The question is which of 13 crystals that contain aluminium reaches a band gap of 1.53 eV within 0.08 eV. Calculations with HSE06 in VASP address one candidate at a time. Structures: relaxed with PBEsol prior to these calculations.

The mean atomic mass of each candidate is already known:

```
candidate	mean atomic mass (u)
AlGaIn2N4 (P1)	47.80
AlCuW2O8 (P2)	48.85
AlGaSbP (Cm)	62.36
Al4Sb2AsP (P-42m)	57.17
Sc2AlInN4 (Pmmm)	35.97
Sc2AlN3 (P2_1/m)	26.49
Al2Ga2Sb3As (Cm)	79.20
Al3AsP2 (I-4m2)	36.30
AlMo3 (Fm-3m)	78.71
Al4GaSb2P3 (R3m)	51.41
ScAlN2 (Cm)	24.99
Al3BiAs2 (Imm2)	73.30
HfAlPd2 (P6_3/mmc)	104.58
```

The choice relies on earlier results for crystals that contain aluminium: where the mean atomic mass is higher, the band gap is mostly smaller.

Al3BiAs2 is calculated first: 1.30 eV. That is too low. Next comes a crystal with a lower mean atomic mass: AlGaSbP, at 62.36 u. It gives 1.21 eV. Against the rule of thumb, AlGaSbP lies further from the target. So mean atomic mass does not decide alone. The search goes on. Since the result falls short of the target, Al4GaSb2P3 is chosen next for its lower mean atomic mass of 51.41 u. Its value is 0.54 eV. For Al4GaSb2P3 the result moved the wrong way. This shows that mean atomic mass alone does not determine the outcome. The search continues. To bring the value up, the search turns to ScAlN2, which has a lower mean atomic mass of 24.99 u. Its result is 1.66 eV. A straight line through the last two results puts the target at a mean atomic mass of about 28.06 u. Nearest among those left: Sc2AlN3 (26.49 u), giving 1.49 eV. This crystal matches the target of 1.53 eV. The search ends after five runs.